For AlB2N3 (I-4m2), the question is what share of N replaced by P gives an effective hole mass of 0.30 mₑ, within 0.02 mₑ. Runs at different settings were calculated in VASP 6.6.1 with r2SCAN+rVV10. Before these calculations, the crystal structures were relaxed with r2SCAN, which is another method. Only a fixed set of settings is available for the runs, namely 0, 16.7, 83.3 and 100 %.

A first run is made at 0 %, and it gives 0.75 mₑ.
Since the first result was too high and it came from the setting at the very end of the range, the search had to move in the only direction left. This led to 16.7 %, which gave 0.67 mₑ.
From the last two runs, a straight line would reach the target near 94 %. Since the nearest available setting is 100 %, the next run uses it and gives 0.31 mₑ.
Since this lies within the tolerance, no further runs are needed.